## Finding a crystal with a chosen change in volume per atom among indium-doped crystals

Here we search among 12 indium-doped crystals for a change in volume per atom of 1.434 %. A result within 0.100 % counts as a match. We calculate the candidates one after another with r2SCAN in VASP. Here are the candidates together with their distances to the site's neighbours, taken from earlier calculations.

```
candidate   crystal structure                      defect  mean distance to neighbours (Å)
ZrSn3O8                  Immm  In-doped, cell of 24 atoms                             2.15
MgZnCd2O4                  Pm  In-doped, cell of 32 atoms                             2.08
GeSnN2                   Ima2  In-doped, cell of 32 atoms                             2.31
Mg5Te3Se2                R-3m  In-doped, cell of 30 atoms                             2.98
Si2Ge3SnN8                 Pm  In-doped, cell of 28 atoms                             2.03
Mg2SiGeO6                  R3  In-doped, cell of 40 atoms                             2.11
Al3Ru2                 I4/mmm  In-doped, cell of 45 atoms                             2.83
Mg3Sb2                  P-3m1  In-doped, cell of 45 atoms                             3.04
AlAgO2               P6_3/mmc  In-doped, cell of 32 atoms                             2.10
Zn2Cd3HgS6                 Cm  In-doped, cell of 36 atoms                             2.49
CdTe              zinc blende  In-doped, cell of 32 atoms                             2.96
Li2CdGeSe4              I-42m  In-doped, cell of 40 atoms                             2.65
```

Earlier results for indium-doped crystals show that those with a larger distance to the site's neighbours mostly have a smaller change in volume per atom. We can use this to guide our choice among the candidates.

Our first choice is In-doped Zn2Cd3HgS6, and the calculation gives 0.998 %.

Too low, so next comes In-doped GeSnN2 with a smaller distance to the site's neighbours of 2.31 Å, giving -0.424 %.

Here the rule of thumb fails: In-doped GeSnN2 takes us away from the target. The distance to the site's neighbours is a useful guide, but not the only thing that counts. We go on to the next step. Since the value is too low, a crystal with a smaller distance to the site's neighbours is chosen next. This is In-doped Si2Ge3SnN8, with 2.03 Å, and it gives 3.296 %.

A straight line through the last two results puts the target at a distance to the site's neighbours of about 2.17 Å. Of the candidates left, In-doped ZrSn3O8 comes nearest, with 2.15 Å, and it gives 1.493 %.

This lies close enough to 1.434 %, so the search ends with this crystal after four runs.